Matching a wanted band gap among crystals of space group I4/mmm

In this exercise we look among 8 crystals of space group I4/mmm for one with a band gap of 4.212 eV, within 0.070 eV. The band gap is calculated for one candidate at a time with PBE+D3 in SIESTA 5.4.2. From earlier calculations we know the mean nearest-neighbour distance of each candidate, and these values are collected in the table that follows.

| candidate | mean nearest-neighbour distance (Å) |
|---|---|
| SrO2 | 1.8882 |
| La2TeS2 | 2.9916 |
| LiAuO | 1.9787 |
| BaO2 | 1.9072 |
| Al2O3 | 1.7820 |
| Mg4CBr4 | 2.5800 |
| LiAgO | 1.9810 |
| MgZn2CdO4 | 2.1056 |

The choice of candidates is guided by earlier results for crystals of space group I4/mmm, in which a larger mean nearest-neighbour distance mostly comes with a smaller band gap.

1. The calculation for SrO2, our first candidate, yields 2.765 eV.
2. Since we are below the target, the next candidate should have a smaller mean nearest-neighbour distance. We choose Al2O3, whose mean nearest-neighbour distance is 1.7820 Å, and get 4.252 eV.

With this result the search is over, because this crystal is the one being sought.